Goal: find the share of Br replaced by I at which the volume per atom of K2PtBr4 (P4/mmm) reaches 34.912 Å³, within 0.400 Å³. Calculations with PBEsol in VASP 6.6.1 answer this. Possible settings: 0, 25, 50, 75 and 100 % only.

First run at 0 % gives 33.146 Å³. Result too low at the extreme setting used first. Only one side is left to try, starting with 25 %: 34.847 Å³. The search ends with this run, as the result lies within the tolerance.